Goal: a lattice parameter a of 7.4672 Å for Cs2TiBr3Cl3 (R3m), within 0.0200 Å, by tuning the pressure. Calculations: PBE in SIESTA 5.4.2. Runs are possible at 0, 1.5, 3 and 4.5 GPa and at no other setting.

I started at 1.5 GPa and got 7.2662 Å.

The current value is too low, and pressure usually shortens the lattice parameters. That points me to 0 GPa, which came out at 7.4640 Å.

Good enough: the result is within tolerance, and I made two runs in total.